A search over crystals that contain lithium for a target minimum direct gap

Here is the question. Which of these 10 crystals that contain lithium has a minimum direct gap of 3.10 eV, within 0.10 eV? We calculate the minimum direct gap one candidate at a time, with LAK in VASP. The structures were relaxed beforehand. That was done with PBE.

Each candidate comes with a known mean atomic mass. The table shows these values.

| candidate | structure | mean atomic mass (u) |
|---|---|---|
| RbLiTa2O6 | R32 | 55.03 |
| Ba2LiReO6 | Fm-3m | 56.38 |
| LiSbTe2 | R-3m | 95.97 |
| NaLiTa2O6 | P4/mmm | 48.78 |
| Li4H3BrO3 | P2_1/m | 14.43 |
| Li8PbO6 | R-3 | 23.91 |
| Li2TaNbO6 | R3 | 38.37 |
| Li2GePbS4 | C2/m | 52.74 |
| Li4H3IO3 | P2_1/m | 18.70 |
| CaLi2I4 | P-42m | 80.22 |

Earlier results give us a hint for crystals that contain lithium. Those with a higher mean atomic mass mostly have a smaller minimum direct gap. We let this guide the choice.

The first candidate is Ba2LiReO6. Its minimum direct gap comes out at 2.29 eV. The value is below the target. Next comes a crystal with a lower mean atomic mass: Li2TaNbO6, at 38.37 u. Its result is 4.13 eV. Draw a straight line through the last two results. It puts the target at a mean atomic mass of about 48.45 u. Of the crystals left, NaLiTa2O6 comes nearest, at 48.78 u. It gives 3.09 eV. This is close enough to 3.10 eV. So this crystal is the one we wanted.